### Mean nearest-neighbour distance among crystals that contain sulfur

Among 9 crystals that contain sulfur, which has a mean nearest-neighbour distance of 2.9330 Å, within 0.0200 Å? We calculate the mean nearest-neighbour distance for one candidate after another with LDA in GPAW 26.7.0.

The mean atomic mass is already known for each candidate:

```
candidate  structure  mean atomic mass (u)
Pb4SeS3        Pm-3m                   125
In4TeSe2S       P3m1                    97
VS           WC type                    42
KLaS2           R-3m                    61
WMoS4             Pm                    68
NaNbS2      P6_3/mmc                    45
InAgS           Cmme                    85
MgZn2S3           Cm                    42
Ga2SeS         P-6m2                    63
```

Among crystals that contain sulfur, a higher mean atomic mass mostly goes with a larger mean nearest-neighbour distance, according to earlier results. The search uses this rule.

The first run concerns In4TeSe2S and gives 2.6353 Å.

The result is below target, so a higher mean atomic mass is called for. Pb4SeS3 has 125 u and comes out at 2.9422 Å.

The condition is satisfied, and the search is complete after two runs.